**Searching crystals that contain gallium for a wanted mean nearest-neighbour distance**

Among 9 crystals that contain gallium, we look for a mean nearest-neighbour distance of 2.1395 Å. A deviation of up to 0.0300 Å is accepted. Candidates are calculated one by one with optB88-vdW, using VASP. The mean atomic mass is already known for each candidate. The table lists it.

```
candidate  structure  mean atomic mass (u)
GaBP2          P-4m2                 35.62
GaIn2As2P       P3m1                 80.03
GaTe              Cm                 98.66
GaAlN2          R-3m                 31.18
GaN         wurtzite                 41.87
GaBAsN          Amm2                 42.37
GaAgTe2        I-42d                108.20
AlGaCu2O4      P-3m1                 35.97
Ba2GaSbO6     P4/mmm                 56.21
```

In crystals that contain gallium, mean atomic mass and mean nearest-neighbour distance mostly rise together: a higher mean atomic mass goes with a larger mean nearest-neighbour distance. Earlier results show this, and we use it here.

1. First candidate: AlGaCu2O4. Result: 1.8968 Å.
2. Since the result is too low, we choose a crystal with a higher mean atomic mass. This is Ba2GaSbO6, at 56.21 u. Its result is 2.1670 Å.

This crystal meets the target of 2.1395 Å. The search ends after two runs.